Search among crystals that contain calcium for a prescribed minimum direct gap

LDA calculations in Quantum ESPRESSO 7.5 are used to identify, among 8 crystals that contain calcium, a crystal whose minimum direct gap equals 1.925 eV within 0.200 eV. One candidate is calculated at a time. The crystal structures were not relaxed in these calculations but taken from a prior relaxation with HSE06. For every candidate, the mean atomic mass is already available and is listed below.

```
candidate	structure	mean atomic mass (u)
SrCaO2	P-3m1	40
Ca2GeO4	I4/mmm	31
SrCaF4	P4/mmm	34
Ca2SiO4	I4/mmm	25
CaF2	fluorite	26
CaTaNO2	P4mm	53
CaHfN2	P4/nmm	62
Ca2SnO4	Pbam	38
```

The choice of candidates is guided by earlier results for crystals that contain calcium, in which those with a higher mean atomic mass mostly show a smaller minimum direct gap.

1. The search begins with Ca2SnO4, for which a minimum direct gap of 2.868 eV is calculated.
2. Since this result is too high, a crystal with a higher mean atomic mass is selected next: SrCaO2, with 40 u, which gives 3.173 eV.
3. Against the rule of thumb, SrCaO2 gives a value further from the target. The mean atomic mass is therefore not the only relevant factor, and further candidates are examined. A higher mean atomic mass is sought next because the value is too high, and CaTaNO2, with a mean atomic mass of 53 u, gives 1.963 eV.

This crystal is therefore the one sought, and the search was ended after three runs.